A target density of states near the Fermi level among crystals that contain tantalum

Using VASP and rev-vdW-DF2, the density of states near the Fermi level of 14 crystals that contain tantalum is calculated one candidate at a time until a value of 0.55 states/eV per atom within 0.02 states/eV per atom is found. The crystal structures had been relaxed beforehand with PBE.

The mean atomic mass is already known for each candidate and is listed below.

```
candidate,mean atomic mass (u)
HfTiTa2Si4 (Pmm2),87.6
ZrTaCN (P3m1),74.5
TiTa2C3 (P-3m1),74.3
TaNi3 (I4/mmm),89.3
TaNbRe2 (P2/m),161.6
TaNbAsP (Imm2),94.9
TaGa3 (I4/mmm),97.5
Zr3Ta3In4 (Amm2),127.6
Ta2NbSi6 (C222),69.3
Zr3Ta3Pb4 (Amm2),164.5
ZrTa2NbN4 (P3m1),75.3
TaRe2Mo (P2/m),162.3
Zr3Ta3Sn4 (Amm2),129.1
Ta2Nb3C5 (R-3m),70.1
```

The choice is guided by earlier results for crystals that contain tantalum, in which a higher mean atomic mass mostly came with a higher density of states near the Fermi level.

1. For HfTiTa2Si4, the first candidate, a density of states near the Fermi level of 0.46 states/eV per atom is obtained.
2. As the last value lies below the target, TaGa3, with a higher mean atomic mass of 97.5 u, follows. It yields 0.24 states/eV per atom.
3. A step away from the target is seen for TaGa3, against the rule of thumb. The mean atomic mass is thus not all that matters. The search is resumed. With the result too low, TaNbRe2 is calculated next, as its mean atomic mass of 161.6 u is higher. The value obtained is 0.56 states/eV per atom.

The crystal sought is thereby found, and no further candidates are examined.